Selecting from crystals that contain scandium a crystal of given band gap

To identify, among 9 crystals that contain scandium, a crystal with a band gap of 5.00 eV to within 0.10 eV, r2SCAN+D3(BJ)-ATM calculations in the unnamed code are carried out for one candidate after another. The crystal structures had previously been relaxed with r2SCAN.

The following table lists the known mean atomic mass of all candidates.

```
candidate          mean atomic mass (u)
Sc2Ge2O7 (C2/m)                      32
ScTaO4 (C2/c)                        48
Sc2AlInO6 (R3)                       33
ScIn2Cu3O6 (C2/m)                    47
ScGaSiGeO7 (P1)                      30
MgSc2N (P6_3/mmc)                    32
ScCuS2 (I-42d)                       43
Sc2SiGeO7 (Cm)                       28
Sc2S3 (C2/m)                         37
```

The choice is guided by earlier results for crystals that contain scandium, in which the band gap is mostly smaller where the mean atomic mass is higher.

First in line is ScIn2Cu3O6, with a calculated band gap of 1.39 eV. This is too low, so a crystal with a lower mean atomic mass is taken next: Sc2AlInO6, whose mean atomic mass is 33 u. It gives 4.53 eV. Being too low, the result points towards a lower mean atomic mass. The choice falls on Sc2Ge2O7 (32 u), which gives 5.07 eV. This crystal therefore meets the requirement, and the search is complete.